Search for a target maximum zone-centre phonon frequency without LO shift in a set of crystals that contain gallium

This brief records a search among 11 crystals that contain gallium for a maximum zone-centre phonon frequency without LO shift of 201.5 cm⁻¹ (tolerance 20.0 cm⁻¹). Each candidate is calculated in turn with UPET at the PET-OMAD-S level.

Values of the volume per atom, known from earlier calculations, are listed for all candidates below.

```
candidate	structure	volume per atom (Å³)
Li6GaCu	P-6m2	15.4
LaZnGaPt	R3m	20.7
Sc2GaBiN4	C2/m	12.2
Li2Ga2SnAs	P3m1	19.2
AlGa2In3P6	P31m	22.8
V3Ga3N8	P-6	12.8
GaIn2AsN2	Imm2	17.5
Ga2In5SbAs6	R3m	27.5
Ga5SbAs4	I-4m2	23.8
GaIn3Sb4	P3m1	33.1
LiGaC	P6_3/mmc	12.3
```

For crystals that contain gallium, previous results indicate that the maximum zone-centre phonon frequency without LO shift is mostly lower where the volume per atom is larger. The choice of candidates is guided accordingly.

The first candidate is Ga2In5SbAs6, with a maximum zone-centre phonon frequency without LO shift of 247.3 cm⁻¹. The last value being too high, GaIn3Sb4 follows, with a larger volume per atom of 33.1 Å³. It returns 197.0 cm⁻¹. This candidate satisfies the target within the tolerance, which completes the search after two runs.